We seek, among 12 films with (0001) faces, one with an electron affinity of 4.58 eV (tolerance 0.10 eV). Candidates are calculated one by one with PBEsol in the unnamed plane-wave code.

The candidates and their band gaps, as found in earlier calculations, are given in the table.

| candidate | crystal structure | film | band gap (eV) |
|---|---|---|---|
| Gd2SeO2(0001) | – | 12 Å, Se at the surface | 0.732 |
| Te(0001) | P3_221 | 11.9 Å | 0.204 |
| Y2O3(0001) | P-3m1 | 17.4 Å | 4.254 |
| Si3As3N(0001) | P6_3/m | 3.8 Å | 2.096 |
| GeO2(0001) | P3_121 | 17.1 Å | 3.380 |
| Sc2O3(0001) | P-3m1 | 5.5 Å | 3.965 |
| GaInO3(0001) | R-3 | 9.4 Å | 1.896 |
| Si7Se2O12(0001) | – | 13 Å, Se at the surface | 2.423 |
| Ge3N4(0001) | P6_3/m | 7.7 Å | 0.843 |
| Sn3N4(0001) | P6_3/m | 6.9 Å | 0.212 |
| Ge(0001) | P6_3/mmc | 6.6 Å, H-capped | 0.686 |
| LaOF(0001) | R-3m | 20.1 Å | 4.038 |

Among films with (0001) faces, a larger band gap has mostly gone with a smaller electron affinity in earlier results, and we use this to choose.

1. Starting with Ge3N4(0001), the calculated electron affinity is 5.14 eV.
2. The result is too high, so a crystal with a larger band gap comes next: GaInO3(0001), with a band gap of 1.896 eV. It gives 4.55 eV.

We have found the crystal matching 4.58 eV, after two runs.